The pressure at which the density of GeSn (I-4m2) reaches 7.604 g/cm³, within 0.030 g/cm³, is sought. It is determined by calculations with LDA in SIESTA. Runs are limited to the following settings: 0, 2, 4 and 6 GPa.

The first run, at 0 GPa, gives 7.029 g/cm³.

Because pressure raises the density, a value that is too low indicates on which side the search should continue. Accordingly, 4 GPa is tried next, and 7.414 g/cm³ is obtained.

The last two runs, joined by a straight line, put the target at roughly 6.0 GPa. The run is made at 6 GPa, the nearest available setting, and gives 7.583 g/cm³.

With 7.583 g/cm³ at 6 GPa, the result lies within the tolerance, and the search ends after three runs.

In the table below, each run is given in the order in which it was performed.

| pressure (GPa) | density (g/cm³) |
|---|---|
| 0 | 7.029 |
| 4 | 7.414 |
| 6 | 7.583 |